**Finding the pressure at which TlPbI2Br (Pmmm) reaches a target minimum direct gap**

Calculations at the HSE06@PBE level in GPAW 26.7.0 were used to locate the pressure at which TlPbI2Br (Pmmm) attains a minimum direct gap of 1.952 eV, to within 0.009 eV. Prior to these calculations, all structures were relaxed with r2SCAN. Runs can be carried out only at 0, 0.5, 1, 1.5 and 2 GPa, with no intermediate settings.

A first calculation at 2 GPa gives a value of 1.763 eV. With the first run placed at one end of the range of settings and its result too low, all remaining candidates lie on a single side. Among them, 1.5 GPa comes next, and it gives 1.801 eV.

The linear estimate based on the last two runs is about -0.49 GPa, and the closest setting that can be used, 0 GPa, gives 1.950 eV. The result lies close enough to 1.952 eV to fall within the tolerance, and no further runs are needed.